We want to find the biaxial strain in the (11-20) plane at which Si2Ge (P3m1) has a volume per atom of 20.376 Å³, to within 0.040 Å³. The calculations are done with PBEsol in the unnamed code. For this question, only the settings -2.4, -1.6, -0.8 and 0 % are open to us in the runs.

We start at 0 % and obtain 20.836 Å³. Known from physics: stretching a crystal usually gives it more volume. With the current value too high, the search moves to -1.6 % and obtains 20.349 Å³. Since this value is within the tolerance, we stop here, after two runs.